The target is an electronic permittivity of 4.3, within 0.3. There are 12 crystals of three elements to choose from. Candidates are calculated one by one, using PBE in Quantum ESPRESSO 7.5. A separate method was used for the structures. They were relaxed with PBEsol first. The table below shows the band gap for each candidate. These values come from earlier calculations.

```
candidate	band gap (eV)
Y2Se2S (P-6m2)	0.854
K2PtCl6 (Fm-3m)	1.747
AlBO3 (R-3c)	5.918
HfTiO4 (Cmmm)	2.200
Al4As3P (P-43m)	1.343
KZnF3 (cubic perovskite)	3.840
RbCdF3 (cubic perovskite)	3.149
AlBN2 (Pmc2_1)	4.080
SrHfO3 (P4mm)	3.871
ScBN2 (P3m1)	2.000
CdAs2O6 (P-31m)	2.221
Sc2InN3 (P-3m1)	1.042
```

Among crystals of three elements, a larger band gap mostly goes with a lower electronic permittivity. Earlier results show this. We use it to pick the next candidate.

Y2Se2S is calculated first. The result is 6.3.

That is too high. So the next crystal should have a larger band gap. The choice is HfTiO4, with a band gap of 2.200 eV. It gives 6.0.

The result is above the target. A crystal with a larger band gap is needed. KZnF3 has a band gap of 3.840 eV, and it gives 2.4.

The last two results define a straight line. That line meets the target at a band gap near 2.974 eV. So RbCdF3 is next, at 3.149 eV. It yields 2.4.

That is too low. So the next crystal should have a smaller band gap. The choice is CdAs2O6, with a band gap of 2.221 eV. It gives 4.1.

This crystal meets the target of 4.3. The search is complete.